We need the biaxial strain in the (001) plane that brings the strain normal to the plane of MnIr (P4/mmm) to 1.9 %, within 0.2 %. Runs are made with PBEsol in VASP. We can run at -2.4, -1.2, +1.2 and +2.4 % and at no other setting.

The first run is at -1.2 %. It gives 1.0 %.

The value so far is too low. Since a crystal that is stretched in a plane usually gets thinner across it, the next setting is -2.4 %. It gives 2.0 %.

The target was 1.9 %. This result is within the tolerance, so the search stops.

An exact 1.9 % would fall near -2.28 %, interpolated between runs.